### Worked exercise: searching crystals that contain tantalum for a given bulk modulus

Problem: which of 13 crystals that contain tantalum has a bulk modulus of 163.9 GPa, within 6.0 GPa? We calculate the bulk modulus one candidate at a time, with PET-OMat-S in UPET.

We already know the formation energy for every candidate from earlier calculations. They are collected in the following table.

```json
[
  {"candidate": "Ta2Mo8Si3Ge3", "structure": "C2", "formation energy (eV/atom)": -0.260},
  {"candidate": "TiTa3Si6Ge2", "structure": "C2", "formation energy (eV/atom)": -0.423},
  {"candidate": "TaSiC2", "structure": "P-4m2", "formation energy (eV/atom)": 0.150},
  {"candidate": "Ta2Nb3P5", "structure": "P-6m2", "formation energy (eV/atom)": -0.963},
  {"candidate": "TaNbP2", "structure": "C2", "formation energy (eV/atom)": -0.954},
  {"candidate": "Ta3NbN4", "structure": "C2/c", "formation energy (eV/atom)": -1.099},
  {"candidate": "Ta6VSiC4", "structure": "P-6m2", "formation energy (eV/atom)": -0.491},
  {"candidate": "Ta3Nb4N7", "structure": "I4mm", "formation energy (eV/atom)": -0.980},
  {"candidate": "TaNb3P4", "structure": "C2/m", "formation energy (eV/atom)": -0.572},
  {"candidate": "TaNb4N5", "structure": "Amm2", "formation energy (eV/atom)": -1.159},
  {"candidate": "Ta3Si5Ge", "structure": "C2", "formation energy (eV/atom)": -0.416},
  {"candidate": "Hf2Ta2NbCN4", "structure": "Cm", "formation energy (eV/atom)": -1.223},
  {"candidate": "TaW3Si7Ge", "structure": "Cm", "formation energy (eV/atom)": -0.303}
]
```

For crystals that contain tantalum, earlier results link the formation energy to the bulk modulus. A higher formation energy mostly comes with a lower bulk modulus. The search follows this trend. Step 1: calculate TaNbP2. The result is 197.3 GPa. We are above the target. We therefore move to a higher formation energy. The candidate TaNb3P4 has -0.572 eV/atom and gives 165.7 GPa. This lies within the tolerance. The search therefore stops at this crystal.